Question: which biaxial strain in the (001) plane gives Cs2TlBiBr6 (Fm-3m) a mean nearest-neighbour distance of 3.1570 Å, to within 0.0020 Å? Runs with VASP at the PBE level settle it. No setting other than -2.25, -1.5, -0.75 and 0 % can be run.

The first run, at 0 %, gives 3.1865 Å.

The value so far is too high. Since stretching a crystal usually moves its atoms apart, the next setting is −1.5 %, which gives 3.1578 Å.

After two runs, −1.5 % gives 3.1578 Å, which meets the target.